# Matching a wanted volume per atom among crystals of space group P4/mmm

The task is to find, among 12 crystals of space group P4/mmm, one with a volume per atom of 31.273 Å³ within 0.800 Å³. The volume per atom is calculated with PBEsol in CP2K, candidate by candidate. Known mean atomic masses of the candidates:

| candidate | mean atomic mass (u) |
|---|---|
| ScNbPb2O6 | 65 |
| Pb2TeS | 144 |
| KLaSn2O6 | 51 |
| SrTi2PbO6 | 49 |
| NiAuSn4 | 122 |
| NbPb2BiO6 | 81 |
| SrCa | 64 |
| Mn2CoPd | 69 |
| Al3Cu | 36 |
| ZrNbCN | 53 |
| RbAgCl2 | 66 |
| Y2CoSn8 | 108 |

Earlier results for crystals of space group P4/mmm show that those with a higher mean atomic mass mostly have a larger volume per atom. This guides the choice. Starting with Y2CoSn8, we obtain a volume per atom of 24.713 Å³. Below target. The next candidate, NiAuSn4, has a higher mean atomic mass of 122 u and gives 23.304 Å³. The result for NiAuSn4 moved away from the target, against the rule of thumb, so mean atomic mass is not all that counts. The search continues. Since the value is too low, we pick Pb2TeS, whose mean atomic mass is higher at 144 u. The result is 31.230 Å³. The target of 31.273 Å³ is met, and the search ends with this crystal.